## Screening crystals that contain rubidium for a given effective electron mass

An effective electron mass of 0.316 mₑ, within 0.010 mₑ, is sought among 8 crystals that contain rubidium. Candidates are calculated one after another with r2SCAN in GPAW 26.7.0. The following table shows the minimum direct gap for each candidate, taken from earlier calculations.

| candidate | minimum direct gap (eV) |
|---|---|
| RbNaF2 (P4/mmm) | 5.7 |
| RbSrCO3F (P-6m2) | 4.8 |
| RbN3 (R-3m) | 4.7 |
| Rb2InAgF6 (Fm-3m) | 2.3 |
| RbZn2BO3F2 (R32) | 4.5 |
| RbCaCO3F (P-6m2) | 5.0 |
| Rb4SiO4 (P-1) | 3.3 |
| RbPbBr3 (cubic perovskite) | 2.0 |

Among crystals that contain rubidium, a larger minimum direct gap mostly goes with a larger effective electron mass, according to earlier results. The search made use of this. RbN3 is calculated first. Its effective electron mass comes out as 0.940 mₑ. This exceeds the target. RbPbBr3 is chosen next, since its minimum direct gap of 2.0 eV is smaller. The result is 0.221 mₑ. A straight line through the two latest results points to a minimum direct gap near 2.4 eV. Rb2InAgF6 has a minimum direct gap of 2.3 eV, the closest among those left. The result is 0.466 mₑ. Of the values computed in three runs, the one for RbPbBr3 (0.221 mₑ) came closest. By those results and the search rule, the wanted crystal should have a minimum direct gap between 2.0 eV and 2.3 eV. No untried candidate falls there, so the search ends without a result.